## Finding the pressure that gives H5C9SClO (P-1) a target band gap

To find the pressure that brings the band gap of H5C9SClO (P-1) to 1.166 eV (within 0.006 eV), I ran a series of rVV10 calculations with the unnamed plane-wave code. The choice is limited to 0, 0.5, 1 and 2 GPa, so any answer has to be one of those.

The first run, at 0 GPa, gives 1.235 eV. Too high on the first try, and that try was already at one end of the range. So the remaining candidates all lie on one side, and the next run uses 0.5 GPa, giving 1.211 eV. Drawing a straight line through the last two points puts the target near 1.44 GPa. The closest setting I can use is 1 GPa, and it gives 1.179 eV. That step went the right way but not far enough, so the next run is further on, at 2 GPa. It gives 1.147 eV. So the search finishes without a setting that works. The target 1.166 eV lies between the values for the adjacent settings 1 GPa and 2 GPa, and neither is within tolerance. 1 GPa is the nearer of the two at 1.179 eV. Drawing a straight line between them gives an estimate of about 1.41 GPa.